# Finding the strain along [010] under uniaxial stress that gives TaNbMo3 (Cm) the wanted mean nearest-neighbour distance

The question for TaNbMo3 (Cm) is at which strain along [010] under uniaxial stress its mean nearest-neighbour distance reaches 2.758 Å, within 0.001 Å. I am answering it with rev-vdW-DF2 calculations in CP2K. I can only run calculations at the following settings: -2, -1, 0, +1 and +2 %.

At 0 % I get 2.750 Å. The value so far was too low. Since stretching a crystal usually moves its atoms apart, I moved to +2 %, on the side this points to, and obtained 2.760 Å. With the target bracketed by 0 % and +2 %, I chose +1 % between them. The result is 2.755 Å. I end this search without a setting that fits. The results for the neighbouring settings +1 % and +2 % lie on either side of 2.758 Å, yet both fall outside the tolerance. I report +2 % as the closest, with 2.760 Å, and note that a straight line between the two results would reach the target at about +1.6 %.